## Adjusting the biaxial strain in its plane to set the film height of Pt4SeS7 (single layer)

We sought the biaxial strain in its plane at which Pt4SeS7 (single layer) had a film height of 2.62 Å, within 0.01 Å, and answered the question with PBE in GPAW. Only the settings 0, +0.5, +1 and +2 % were open to calculation.

A first run was made at 0 %. It gave 2.66 Å.

The first run used the extreme setting at one end of the available range, and its value was already too high. Only settings on one side of it could therefore bring the value down, and the next run used +1 %, which gave 2.62 Å.

This lay within the tolerance of the target, and the search ended there after two runs.